I used r2SCAN in VASP to find which of 15 films with (100) faces reaches a net spin moment per atom of 1.400 μB. The tolerance was 0.070 μB, and each run covered one candidate. I took structures that had already been relaxed with PBEsol. I looked up the density of states near the Fermi level for each candidate in earlier calculations. The table below lists them.

| candidate | crystal structure | film | DOS within 0.2 eV of the Fermi level (states/eV per atom) |
|---|---|---|---|
| Co5Ru(100) | C2/m | 6.1 Å | 1.036 |
| Fe2As(100) | P4/nmm | 8.9 Å | 0.804 |
| CoCu(100) | C2/m | 16.2 Å | 0.598 |
| CaCo2P2(100) | I4/mmm | 5.7 Å | 0.462 |
| Sc2InFeNi(100) | – | 7 Å, Fe at the surface | 0.750 |
| Cr3SbP2(100) | – | 8 Å, Sb at the surface | 0.704 |
| CaMnSn(100) | P4/nmm | 11.1 Å | 0.643 |
| Mn2Sb(100) | P4/nmm | 3.9 Å | 0.538 |
| CoRuSiGe(100) | P2_1 | 9.3 Å | 0.474 |
| CoSbS(100) | Pmn2_1 | 5.4 Å | 0.361 |
| CaMn2Ge2(100) | I4/mmm | 7.9 Å | 0.601 |
| TiVO4(100) | P-42_1m | 4.6 Å | 0.250 |
| FeCoPt(100) | Imm2 | 3.9 Å | 0.960 |
| MnAlGe(100) | – | 8 Å, Mn at the surface | 0.366 |
| EuRh2As2(100) | I4/mmm | 4.0 Å | 1.075 |

Among films with (100) faces, a higher density of states near the Fermi level mostly goes with a larger net spin moment per atom. That is what earlier results show. It guided my choice here. The first candidate is CaMn2Ge2(100). Its net spin moment per atom comes out as 1.298 μB. That is too low. So the next candidate has a higher density of states near the Fermi level: CaMnSn(100), at 0.643 states/eV per atom. It gives 1.430 μB. So this is the crystal that meets 1.400 μB.